Among 8 films with (101) faces, one with an electron affinity of 4.4 eV (tolerance 0.1 eV) is wanted. Candidates are calculated singly with LAK in VASP. Structure relaxation was done earlier, with PBEsol.

Previous calculations provide the band gap of every candidate, as listed below.

<table>
<tr><th>candidate</th><th>crystal structure</th><th>film</th><th>band gap (eV)</th></tr>
<tr><td>GaTlTe2(101)</td><td>I4/mcm</td><td>10.5 Å</td><td>0.9</td></tr>
<tr><td>Ge3S2O4(101)</td><td>–</td><td>7 Å, S at the surface</td><td>1.6</td></tr>
<tr><td>Ge3Se2O4(101)</td><td>–</td><td>7 Å, Se at the surface</td><td>1.1</td></tr>
<tr><td>Ti2SeO3(101)</td><td>–</td><td>10 Å, Se at the surface</td><td>1.3</td></tr>
<tr><td>PtS(101)</td><td>P4_2/mmc</td><td>12.1 Å</td><td>0.8</td></tr>
<tr><td>TiO2(101)</td><td>I4_1/amd</td><td>14.0 Å</td><td>2.9</td></tr>
<tr><td>GeO2(101)</td><td>–</td><td>7 Å, O at the surface</td><td>3.1</td></tr>
<tr><td>NaMgAs(101)</td><td>P4/nmm</td><td>11.2 Å</td><td>0.9</td></tr>
</table>

In earlier results for films with (101) faces, the electron affinity is mostly larger where the band gap is larger. The search relies on this within these crystals.

For GaTlTe2(101), the first candidate, the calculated electron affinity is 3.9 eV.

The result is below the target. We move to a larger band gap and try Ge3S2O4(101) (1.6 eV), which gives 5.0 eV.

A straight line through the last two results puts the target at a band gap of about 1.2 eV. Of the remaining candidates, Ge3Se2O4(101) comes nearest (1.1 eV) and gives 4.4 eV.

This crystal matches the target of 4.4 eV, and the search ends after three runs.